Which of 17 crystals that contain niobium has a density of 8.2 g/cm³, within 0.2 g/cm³? I calculate the density with PET-MAD-S 1.6 in UPET 0.3.1, one candidate at a time. For every candidate, the mean atomic mass is known in advance and given below.

| candidate | mean atomic mass (u) |
|---|---|
| TiNb2N3 (Immm) | 45.95 |
| Nb3Mo (Fm-3m) | 93.67 |
| NaNbSeS (P-6m2) | 56.73 |
| Ta3NbWC5 (Imm2) | 87.97 |
| Ta3Nb3Ga2 (Pmm2) | 120.13 |
| NbVC (I-4m2) | 51.95 |
| Hf3TaNb2C6 (P-3m1) | 81.19 |
| Nb3Pb (Pm-3n) | 121.48 |
| TaNbPN (P1) | 79.71 |
| TiNbPtRu (P4mm) | 109.23 |
| TiNb (Pmm2) | 70.39 |
| TaNbW2Si6Ge2 (Pc) | 79.61 |
| TaNbMoP3 (Amm2) | 77.12 |
| HfNb2VN4 (P-6m2) | 58.91 |
| NbMn (R-3m) | 73.92 |
| NbSiGe2Sn2C2 (P3m1) | 65.96 |
| HfNb3Si8 (C222) | 56.82 |

For crystals that contain niobium, earlier results link a higher mean atomic mass to a higher density in most cases. I pick candidates with this in mind. For TiNb, the first candidate, the density comes out as 6.6 g/cm³. That is too low, so I take a crystal with a higher mean atomic mass next: Ta3NbWC5, whose mean atomic mass is 87.97 u. It gives 13.3 g/cm³. The straight line through the last two results crosses the target at a mean atomic mass near 74.59 u. The nearest candidate still open is NbMn, with 73.92 u, and its result is 8.3 g/cm³. The result lies within the tolerance, so this crystal is the one sought.